Screening crystals that contain zinc for a target band gap

Goal: a band gap of 0.8 eV, within 0.1 eV, among 13 crystals that contain zinc. One candidate per run, calculated with PBE+D3(BJ) in Quantum ESPRESSO 7.5. Crystal structures come from a prior relaxation with PBE.

Known mean atomic mass for all candidates:

```
candidate	mean atomic mass (u)
Zn3Cd2O5 (R3m)	50.10
ZnCdSeS (P3m1)	72.21
ZnO (rock salt)	40.69
Zn4TeSe2S (P3m1)	72.39
Zn2SiSnO6 (R3)	37.35
Zn3HgSe2S2 (Pmm2)	77.35
ZnHgSe2 (P3m1)	105.98
Zn2SiO4 (I-42d)	31.83
Mg5Zn3Se8 (R3m)	59.34
Mg3Zn2O5 (R-3m)	28.37
ZnCd3O4 (Pm-3m)	58.33
MgZnSi2O6 (R3)	24.18
Mg2Zn3Te4Se (R3m)	83.41
```

Within crystals that contain zinc, candidates with a higher mean atomic mass have mostly shown a smaller band gap in earlier results, which directs the selection.

Starting with ZnCdSeS, the result is 0.6 eV.

Since the value is too low, the next candidate is Mg5Zn3Se8, whose mean atomic mass is lower (59.34 u). Result: 0.0 eV.

The step to Mg5Zn3Se8 led away from the target, which shows that mean atomic mass is only a rough guide. The search proceeds. Since the value is too low, the next candidate is ZnO, whose mean atomic mass is lower (40.69 u). Result: 0.8 eV.

This crystal is the match, found after three runs.